Finding the pressure that gives SiS2 (I-42d) the wanted minimum direct gap

At which pressure does the minimum direct gap of SiS2 (I-42d) reach 4.143 eV, within 0.050 eV? We answer this with calculations using HSE06 in VASP 6.6.1. The available settings are 0, 1.5, 3 and 6 GPa, and runs can only be done at these values.

The first run, at 0 GPa, gives 4.425 eV. Here is what we know so far: the first run used the end of the range, and its value is too high. The remaining settings all lie on one side of it. Trying 1.5 GPa next, we get 4.145 eV. That is close enough to the target of 4.143 eV, so the search stops here after two runs.